Using PBEsol in GPAW, we determine at which pressure the density of TaCo3 (R-3m) comes to 13.206 g/cm³, within 0.030 g/cm³. For this question, results exist at 0, 5, 10 and 15 GPa only.

A first calculation at 0 GPa yields 12.782 g/cm³. Because pressure raises the density, a result that is too low tells us which side to search on. The next run uses 5 GPa and gives 13.007 g/cm³. The last two results, joined by a straight line, reach the target at about 9.4 GPa. Taking the nearest available setting, 10 GPa, gives 13.219 g/cm³. This meets the target within the tolerance, and the search stops after three runs.